## A target density among crystals that contain boron

Target: a density of 6.5 g/cm³, within 0.2 g/cm³. Candidates: 12 crystals that contain boron. Each is calculated in turn with PBE, using VASP. Known beforehand is the mean atomic mass of every candidate:

```
candidate  structure  mean atomic mass (u)
In2B             R3m                    80
Sc3AuB      P6_3/mmc                    69
Al3BP4            R3                    27
RuB4          P6/mmm                    29
Al4B3P        P6/mmm                    21
MgB           P4/mmm                    18
BSi2N          P-4m2                    20
PtB        rock salt                   103
B3C2           P-3m1                    11
Al3BAs4         Amm2                    49
RhB4           Pm-3m                    29
Mg2B3           R-3m                    16
```

Since earlier results for crystals that contain boron mostly pair a higher mean atomic mass with a higher density, the search is guided by the mean atomic mass.

1. First candidate: MgB, with 2.4 g/cm³.
2. The result is below the target. A higher mean atomic mass is needed, so Al3BAs4 (49 u) comes next and gives 3.8 g/cm³.
3. To raise the result, the next crystal has a higher mean atomic mass: Sc3AuB, 69 u, giving 6.1 g/cm³.
4. Linear estimate from the last two results: mean atomic mass about 72 u. The nearest remaining candidate, In2B at 80 u, gives 6.6 g/cm³.

This crystal meets the target 6.5 g/cm³, and the search ends.